## Lattice parameter c of HfMoN2 (P-6m2) as a function of pressure

We want to know the pressure at which HfMoN2 (P-6m2) has a lattice parameter c of 5.747 Å, to within 0.004 Å. The runs below were done with r2SCAN in VASP. Results can be looked up for the settings 0, 5, 10 and 15 GPa, but not for any intermediate setting.

The first run, at 0 GPa, gives 5.798 Å.
At this point the result is too high. It is known that pressure usually shortens the lattice parameters. The search therefore continues with 10 GPa, and the value becomes 5.749 Å.
The result lies within the tolerance, and no further runs are needed.